Sought: the biaxial strain in the (100) plane at which Si3Ge (P-4m2) has a mean nearest-neighbour distance of 2.399 Å, within 0.002 Å. Calculations with PBE in GPAW 26.7.0. Runs are possible only at -1, 0, +1 and +2 %.

The first run, at 0 %, gives 2.390 Å. The value so far is too low. Since stretching a crystal usually moves its atoms apart, the next setting is +2 %, which gives 2.409 Å. By a straight line through the last two runs, the target lies at about +0.9 %. Run at +1 %, the nearest available: 2.399 Å. The search is complete after three runs, as this result lies within tolerance.

The runs described above, in order:

| strain (%) | mean nearest-neighbour distance (Å) |
|---|---|
| 0 | 2.390 |
| 2 | 2.409 |
| 1 | 2.399 |